Comparing crystals that contain zirconium against a target longitudinal speed of sound

This brief searches 9 crystals that contain zirconium for one whose longitudinal speed of sound is 7.3 km/s, to within 0.1 km/s. Each candidate is calculated in turn with PET-MAD-S 1.6, using UPET. The table lists the mean nearest-neighbour distance of each candidate, taken from earlier calculations.

```
candidate      structure  mean nearest-neighbour distance (Å)
ZrHf5C3N3             Cm                                2.283
Zr2Hf2CN3           R-3m                                2.287
ZrN            rock salt                                2.300
ZrV3C4              R-3m                                2.133
ZrMoN2              Pnnm                                2.235
ZrV2         cubic Laves                                2.758
Zr3Si3N8              Pm                                1.824
Zr3Nb2C5          I4/mmm                                2.266
Zr10AlGaSb6        P-31m                                2.870
```

Within crystals that contain zirconium, those with a larger mean nearest-neighbour distance have mostly shown a lower longitudinal speed of sound in earlier results, and this guides the search.

1. We start with ZrMoN2, which gives 7.8 km/s.
2. To bring the value down, the search moves to a larger mean nearest-neighbour distance. With 2.300 Å, ZrN is chosen, and it gives 7.3 km/s.

With this result, the search has found its crystal after two runs.